# Which of the crystals that contain caesium has the wanted volume per atom

The volume per atom of 10 crystals that contain caesium is not yet known. One with 52.8 Å³, within 1.0 Å³, is wanted. They are calculated one at a time with PET-OMat-S in UPET.

The mean atomic mass of each candidate is listed below. These values are already known.

```
candidate   structure  mean atomic mass (u)
CsKCr4As4        C2/m                 67.97
CsBr        rock salt                106.41
Cs2SnPbI6      Pmn2_1                135.31
Cs2CrAgCl6      P-3m1                 63.84
CsLiBrCl       P4/nmm                 63.80
CsYCr2O6       P4/mmm                 42.18
Cs5Sr2Bi3      I4/mmm                146.67
Cs3SbBr6        Fm-3m                 99.99
CsH         CsCl type                 66.96
CsRbPb2Cl6     P4/mmm                 84.55
```

For crystals that contain caesium, earlier results link mean atomic mass and volume per atom. A higher mean atomic mass usually comes with a larger volume per atom. The next candidate is chosen on this basis.

First comes Cs3SbBr6, with a volume per atom of 48.4 Å³. Since this falls short of the target, the search moves to a higher mean atomic mass. Cs2SnPbI6 has 135.31 u and gives 47.9 Å³. The result for Cs2SnPbI6 moved away from the target, against the rule of thumb. So the mean atomic mass is not all that counts. The search goes on. Since the result is too low, the next candidate should have a higher mean atomic mass. We take Cs5Sr2Bi3 (146.67 u) and get 53.1 Å³. This crystal matches the target. The search ends after three runs.